Calculations with PBE in VASP are used to determine the biaxial strain in the (10-10) plane at which Na2BrCl (R-3m) reaches a density of 2.64 g/cm³, allowing a deviation of 0.01 g/cm³. Calculations are available only at -1, 0, +1 and +2 %, so the answer can be given only in terms of these settings.

A first calculation at 0 % gives a value of 2.67 g/cm³. The present value is too high. Given that stretching a crystal usually lowers its density, the appropriate step is towards +1 %, and the run at that setting returned 2.64 g/cm³. This lies within the tolerance of the target, and the search therefore ends here.